### Search for a given band gap among crystals that contain nitrogen

For 15 crystals that contain nitrogen, the band gap is calculated successively with r2SCAN in GPAW until one is found with a value of 2.760 eV, within 0.100 eV. Structural relaxation preceded these calculations and was performed with PBEsol. Each candidate's mean atomic mass has been determined previously and is shown below.

\begin{tabular}{lrr}
\hline
candidate & structure & mean atomic mass (u) \\
\hline
InAlN2 & Pmn2\_1 & 42.5 \\
ScGaN2 & R-3m & 35.7 \\
YSc2N3 & Immm & 36.8 \\
ScGaB2N4 & P-42m & 24.0 \\
In2PN & P3m1 & 68.7 \\
CuCSN & R3m & 30.4 \\
NaLi2AgH8N4 & C2 & 13.1 \\
Ga6AsN5 & P31m & 46.9 \\
Y4AlGaN6 & R3 & 44.7 \\
B2PN & P3m1 & 16.7 \\
Ga6PN5 & Cm & 43.3 \\
Hf4C3N & Pm-3m & 95.5 \\
AlGa7N8 & P3m1 & 39.2 \\
ScAl2GaN4 & P3m1 & 28.1 \\
ZnSnN2 & R3m & 53.0 \\
\hline
\end{tabular}

The choice of candidates rests on earlier findings for crystals that contain nitrogen, according to which their mean atomic masses and band gaps mostly vary in opposite directions.

The first calculation concerns ScAl2GaN4 and yields a band gap of 3.462 eV. This result is too high, so a crystal with a higher mean atomic mass is taken next: AlGa7N8, whose mean atomic mass is 39.2 u. It gives 2.690 eV. The value lies within the tolerance of the target, and the crystal sought has been identified after two runs.